I searched 11 crystals of space group Cm for a density of 9.4 g/cm³, allowing 0.2 g/cm³ either way, calculating one candidate at a time with PET-OMat-S in UPET 0.3.1.

I already had the mean atomic mass of each candidate. The list follows.

| candidate | mean atomic mass (u) |
|---|---|
| CoCu | 61 |
| Al2B2PN3 | 19 |
| Al2SiGeO7 | 24 |
| In8Sb3As5 | 104 |
| Si2GeSn5 | 90 |
| Si2Pb | 88 |
| MnCrCd2Pt2 | 120 |
| Si7C | 26 |
| Ga4Bi2AsP | 100 |
| CoNi7SiGe7 | 63 |
| Mg6Te4SeS | 64 |

The choice of candidates follows earlier results for crystals of space group Cm: there, those whose mean atomic mass is higher mostly have a density that is higher as well. I started with CoNi7SiGe7, whose density came out as 7.8 g/cm³. To bring the value up, I turned to a crystal with a higher mean atomic mass. That was Si2Pb, at 88 u, which gave 5.5 g/cm³. Here Si2Pb went the wrong way, contrary to the rule of thumb. Clearly more than the mean atomic mass matters, and I went on from there. Since the result was too low, the next candidate needed a higher mean atomic mass. I chose MnCrCd2Pt2, with 120 u, and got 9.4 g/cm³. That matches the target of 9.4 g/cm³ within the tolerance, which makes this crystal the one sought. The search took three runs.